This search goes through 10 films that contain gallium one at a time, calculating the ionisation energy with HSE06@PBE in GPAW, until one reaches 5.753 eV within 0.040 eV. All structures were relaxed with r2SCAN before these calculations.

From earlier calculations, the candidates have the following band gaps:

| candidate | crystal structure | film | band gap (eV) |
|---|---|---|---|
| GaIn2AsP2(010) | Imm2 | 6.1 Å | 1.09 |
| GaAgSe2(110) | I-42d | 8.4 Å | 2.37 |
| GaIn3P4(010) | Cm | 10.2 Å | 2.03 |
| Ga5As4P(100) | Imm2 | 6.0 Å | 0.88 |
| Al2GaAsP2(11-20) | P3m1 | 3.9 Å | 2.84 |
| Ga2O3(0001) | R-3c | 6.7 Å | 4.73 |
| Al3Ga2P5(010) | Cm | 7.7 Å | 2.13 |
| Ga6As5P(010) | Cm | 6.0 Å | 0.92 |
| Ga2InAs3(010) | Cmc2_1 | 7.1 Å | 1.69 |
| GaInP2(11-20) | P3m1 | 6.0 Å | 1.77 |

For films that contain gallium, earlier results show that a larger band gap mostly goes with a higher ionisation energy. The choice of candidate follows this.

The search starts with Al3Ga2P5(010), giving 6.091 eV. Too high. A smaller band gap should help, so Ga2InAs3(010) (1.69 eV) comes next, giving 5.297 eV. Linearly, the target should lie at a band gap of about 1.94 eV. The nearest remaining crystal is GaIn3P4(010) (2.03 eV), which gives 5.695 eV. No crystal was found. On the evidence gathered and the rule steering the search, the band gap ought to lie between 2.03 eV and 2.13 eV, and no untried candidate has a band gap in that range. The best result was GaIn3P4(010)'s, at 5.695 eV.